Here we search for the biaxial strain in its plane that brings the mean nearest-neighbour distance of MgCdCl4 (single layer) to 2.531 Å, to within 0.001 Å. Each trial is a calculation with PET-OMAD-S in UPET. Only -0.75, 0, +0.75 and +1.5 % are available as settings for the runs, and any answer must be chosen from among them.

To get started, we calculate at 0 % and obtain 2.536 Å.

With a value that is too high, we can use what physics tells us to pick the next setting. In this case stretching a crystal usually moves its atoms apart, which points toward -0.75 %, and that setting gives 2.531 Å.

The result lies within the tolerance, which means the search is finished. Reaching 2.531 Å took two runs.